Which of 11 crystals that contain lanthanum has a bulk modulus of 168.7 GPa, to within 5.0 GPa? To answer this, the bulk modulus is calculated for one candidate at a time, with MACE-MPA-0 in MACE 0.3.16. Each candidate's formation energy, known from earlier work of this kind, is given in the table that follows.

| candidate | structure | formation energy (eV/atom) |
|---|---|---|
| La4AsN3 | Pm-3m | -1.123 |
| CsLaHf2O6 | P4/mmm | -3.370 |
| LaTi2TaO8 | I-4m2 | -3.107 |
| LaSm | R-3m | 0.005 |
| LaSi6 | P4/nbm | -0.031 |
| La2AlRuO6 | R-3 | -2.830 |
| La2ScGaO6 | Fm-3m | -3.148 |
| Na2La2Sb2O | Imm2 | -1.456 |
| KLaZrTiO6 | P2/m | -3.199 |
| LaEuO3 | P3m1 | -3.225 |
| LaYSb2 | R-3m | -1.223 |

Within crystals that contain lanthanum, earlier calculations suggest that a higher formation energy usually comes with a lower bulk modulus. That tendency guides which candidate is tried next.

1. For the first candidate, La2ScGaO6, the bulk modulus comes out at 175.0 GPa.
2. That is too high, so the next candidate is a crystal with a higher formation energy: LaTi2TaO8, whose formation energy is -3.107 eV/atom. It gives 172.6 GPa.

This crystal meets the requirement, and the search is complete.